Search over biaxial strain in the (100) plane for a specified in-plane stress of TiTaNbCo9 (P4mm)

This memo sets out a search for the biaxial strain in the (100) plane giving TiTaNbCo9 (P4mm) an in-plane stress of -4.3 GPa within 0.6 GPa, using PBE calculations in VASP. Calculations can only be run at the following settings: -1.6, -0.8, +0.8 and +1.6 %.

The initial run was made at -1.6 % and gave -6.1 GPa. The value so far is too low. Since more stretching needs more tensile stress, the next setting is -0.8 %, on the side this indicates. It gives -3.0 GPa. The target of -4.3 GPa falls between the results for the neighbouring settings -1.6 % and -0.8 %. Neither is within tolerance, so the search closes with no setting found. The best available is -0.8 % at -3.0 GPa, and a straight-line estimate puts the target near -1.14 %.